# Screening of crystals that contain yttrium for a given elastic constant C13

The goal is a crystal with an elastic constant C13 of 90.84 GPa, within 2.00 GPa. The candidates are 9 crystals that contain yttrium. We compute them one after another with PBE in the unnamed code.

For each candidate, the mean nearest-neighbour distance is known from previous calculations. These values are shown below.

| candidate | structure | mean nearest-neighbour distance (Å) |
|---|---|---|
| YScSi | I4/mmm | 2.9268 |
| LuYSe2F2 | R-3m | 2.5811 |
| LaYAl2O6 | P-3m1 | 1.9593 |
| YGaIn2O6 | R3 | 2.0843 |
| Y2Sc3N5 | I4/mmm | 2.2541 |
| YCd4AsO4 | P4/mmm | 2.3414 |
| Y2GaN3 | P3m1 | 2.1176 |
| Y2ScAlN4 | R-3m | 2.2788 |
| Y2O3 | R-3c | 2.2448 |

Earlier results for crystals that contain yttrium show that a larger mean nearest-neighbour distance mostly goes with a lower elastic constant C13. This trend guides the choice of candidates.

Our first candidate, LuYSe2F2, yields 34.24 GPa. The result undershoots. A smaller mean nearest-neighbour distance should help, so we take YGaIn2O6 (2.0843 Å). It returns 90.35 GPa. With this result inside the tolerance, the search identifies this crystal and stops.